# Finding the biaxial strain in its plane that gives Cr2GePbI2 (single layer) a chosen film height

For Cr2GePbI2 (single layer), we want the biaxial strain in its plane that gives a film height of 7.850 Å within 0.008 Å. Calculations with PBE in VASP settle this. Only the settings 0, +0.5, +1 and +1.5 % are available for runs.

Starting at 0 %, we get 7.905 Å. An extreme setting was used first, and the result was too high. The remaining candidates all lie on one side of it. Next is +0.5 %, with a result of 7.848 Å. This meets the target of 7.850 Å within the tolerance, so no further runs are needed. In total the search took two runs.